Among 13 crystals that contain aluminium, the target is a formation energy of −0.3445 eV/atom to within 0.0500 eV/atom. Calculations use PBEsol in VASP 6.6.1 and treat one candidate at a time. The candidates and their volumes per atom, as obtained in earlier calculations, are as follows.

| candidate | volume per atom (Å³) |
|---|---|
| AlInSn4N2 (P-6m2) | 19.272 |
| Al3In (I4/mmm) | 18.637 |
| GaAlAs2 (I-42d) | 22.831 |
| TiAlBi2O6 (Amm2) | 11.837 |
| Al3NiAg2 (P4/mmm) | 14.464 |
| AlFeAs2S6 (R3m) | 20.778 |
| Al6Co5Pd (C2/m) | 11.767 |
| Al2Ru3Si (P-3m1) | 12.789 |
| Al2CoPt (P2_1) | 13.214 |
| HfNbAl6 (Cmmm) | 16.272 |
| Zr2AlN (P6_3/mmc) | 16.099 |
| Al2GaIn3N6 (P31m) | 13.063 |
| Al4AsN3 (R3m) | 12.995 |

Among crystals that contain aluminium, a larger volume per atom has mostly gone with a higher formation energy in earlier results, and the search uses this as a guide.

We start with Zr2AlN: −1.2244 eV/atom. Too low. Next is GaAlAs2, whose volume per atom is larger at 22.831 Å³. Result: −0.3716 eV/atom. This crystal meets the target of −0.3445 eV/atom, and the search stops here.